To find the strain along [001] under uniaxial stress at which the uniaxial stress of TiAg (P4/nmm) comes to 0.6 GPa (within 0.1 GPa), I did a series of LDA calculations with SIESTA 5.4.2. Runs are possible at -1.5, -0.75, +0.75 and +1.5 % and at no setting in between.

I started at +1.5 %, which gave 1.2 GPa. With the current value too high, and given that more stretching needs more tensile stress, the sensible next step was −0.75 %. It produced −0.5 GPa.

A straight line through the last two runs reaches the target at about +0.71 %. The nearest setting available is +0.75 %, which gave 0.6 GPa. Since that falls inside the tolerance, no further runs were needed. In total it took three runs.